We ask at which pressure the lattice parameter b of Cd3Te2Se (Imm2) reaches 13.061 Å, within 0.030 Å. We answer this with Stillinger-Weber calculations in LAMMPS 22 Jul 2025. Calculations are available only at 0, 2, 4 and 8 GPa.

The initial setting is 0 GPa. It yields 13.430 Å.

The current result is too high. It is known that pressure usually shortens the lattice parameters. This points to 4 GPa, which yields 13.074 Å.

It matches 13.061 Å within the tolerance. The search ends after two runs.